Calculations with PET-OMat-S in UPET were run for Sn4Se3S5 (Cm) to find the strain along [010] under uniaxial stress giving a volume per atom of 25.06 Å³, within 0.03 Å³. Runs could be carried out only at -3.6, -2.4, -1.2 and 0 %.

We started at 0 %, which gave 25.59 Å³. The value at that point was too high. Since stretching a crystal usually gives it more volume, the next run used -2.4 %, which gave 25.24 Å³. A straight line through the last two runs reached the target at about -3.6 %. The nearest available setting was -3.6 %, which gave 25.06 Å³. That result was close enough to 25.06 Å³, so the search stopped after three runs.